### Screening crystals that contain magnesium for a target mean nearest-neighbour distance

We have 11 crystals that contain magnesium. We want one with a mean nearest-neighbour distance of 2.301 Å, give or take 0.040 Å. Each candidate is calculated in turn, using PBEsol in VASP. Below is the known mean atomic mass of each candidate.

| candidate | structure | mean atomic mass (u) |
|---|---|---|
| Mg3FeSi2O8 | Pmc2_1 | 22.35 |
| Mg3Be2O5 | Imm2 | 17.09 |
| BaMg2S3 | Cmcm | 47.02 |
| MgZn3S4 | Pmn2_1 | 43.59 |
| MgCdSi2P4 | I-4 | 39.60 |
| Mg2CdAsP | P-4m2 | 53.38 |
| Mg2Hg3Te5 | Imm2 | 128.84 |
| K4Mg4SbP3 | I4mm | 39.02 |
| MgCdCo2O4 | R3m | 39.82 |
| Mg2Ge5SnO8 | Pm | 41.15 |
| Mg2Zn2CdO5 | Cm | 37.18 |

Among crystals that contain magnesium, a higher mean atomic mass mostly goes with a larger mean nearest-neighbour distance. This guides our choice.

Candidate one is Mg2Zn2CdO5, with a result of 1.990 Å.

To bring the value up, the next candidate has a higher mean atomic mass: Mg2CdAsP (53.38 u). The result is 2.643 Å.

A linear estimate gives a mean atomic mass of about 44.90 u. We choose MgZn3S4, whose mean atomic mass of 43.59 u is the closest remaining. The calculation gives 2.334 Å.

We have found the crystal we were looking for. The search is over.